At which strain along [001] under uniaxial stress does the volume per atom of LaYRu4Sb4 (C2/m) reach 21.342 Å³, within 0.008 Å³? MACE-MPA-0 calculations in MACE answer this. Calculations are available only at the following settings: -0.75, 0, +0.75 and +1.5 %.

The run at +0.75 % comes first and gives 21.442 Å³. The value so far is too high. Since stretching a crystal usually gives it more volume, the next run uses 0 %, which gives 21.392 Å³. A straight line through the last two runs reaches the target at about -0.75 %. The nearest available setting, -0.75 %, gives 21.343 Å³. This is within the tolerance, which ends the search after three runs.